## Log: screening crystals that contain niobium by mean nearest-neighbour distance

I am searching 13 crystals that contain niobium for a mean nearest-neighbour distance of 2.075 Å, within 0.030 Å, calculating one candidate at a time with LDA in VASP 6.6.1. The mean atomic mass is already known for every candidate and is listed below.

```
candidate          mean atomic mass (u)
NbTlPb2O6 (Amm2)                  80.77
NbGaO4 (P-4m2)                    37.77
Nb2AlN (P6_3/mmc)                 56.70
TaNbWAsP2 (Cm)                    99.09
LaNbPb2O6 (Pmm2)                  74.22
TaNbW2Se8 (P-6m2)                106.11
NbMo2Si6 (C222)                   50.37
TaNbMo2S8 (P-6m2)                 60.19
NbW2 (CdI2 type)                 153.53
TiNbMoN3 (Amm2)                   46.46
NbCuN2 (R-3m)                     46.12
Sr2NbPbO6 (Fm-3m)                 57.13
K2TaNbS6 (P4/mmm)                 54.44
```

From what I have seen before for crystals that contain niobium, the mean atomic mass and the mean nearest-neighbour distance tend to rise together. I pick candidates on that basis.

1. I started with NbCuN2 and got 1.875 Å.
2. Too low. I moved to LaNbPb2O6, whose mean atomic mass is higher (74.22 u), and got 2.068 Å.

This is within tolerance, so the search ends here after two runs.